The question was which of 12 crystals of space group Cm that contain sulfur had a minimum direct gap of 1.2 eV, within 0.1 eV. The minimum direct gap was calculated for one candidate at a time with rev-vdW-DF2 in Quantum ESPRESSO 7.5.

The mean nearest-neighbour distance of each candidate, known from earlier calculations, was as follows.

```
candidate   mean nearest-neighbour distance (Å)
GaInS2                                    2.420
Ge4TeSeS2                                 2.523
Bi3SbTe4S2                                2.956
Mo4Se5S3                                  2.462
WMoTeS3                                   2.465
TiPtSe2S2                                 2.415
Ga2In2SeS3                                2.412
ZrHfSe3S                                  2.619
Ga3AsSeS2                                 2.507
W2SeS3                                    2.436
GaIn5Se4S2                                2.575
ZrHf2Se5S                                 2.633
```

Earlier results for crystals of space group Cm that contain sulfur showed that those with a larger mean nearest-neighbour distance mostly had a smaller minimum direct gap, and this guided the choice of candidates.

The search began with Bi3SbTe4S2, which gave 0.3 eV. The value lay below the target, so ZrHf2Se5S, with a smaller mean nearest-neighbour distance (2.633 Å), followed. It gave 0.7 eV. Since the value fell short of the target, the next candidate was WMoTeS3, with a smaller mean nearest-neighbour distance of 2.465 Å. Its result was 1.2 eV. This was the crystal sought, and the search ended after three runs.